On the biaxial strain in the (001) plane required for a given Fermi velocity of TaSiSnC (Pmm2)

I searched for the biaxial strain in the (001) plane that gives TaSiSnC (Pmm2) a Fermi velocity of 4.408 ×10⁵ m/s, accepting a deviation of 0.050 ×10⁵ m/s. All runs used PBEsol with GPAW. Please keep in mind that only -2.4, -1.6, -0.8 and 0 % can be computed. Intermediate settings are not accessible.

At -2.4 %, the calculation gives 4.526 ×10⁵ m/s.

Since the starting point was an extreme setting and the result was too high, the search can only move in one direction. The next candidate is -1.6 %, and it yields 4.264 ×10⁵ m/s. This concludes the search without success. The results for -2.4 % and -1.6 % lie on either side of the target of 4.408 ×10⁵ m/s, and no setting exists between them, but both miss the tolerance. Closest is -2.4 %, which gives 4.526 ×10⁵ m/s. Linear interpolation puts the target at approximately -2.04 %.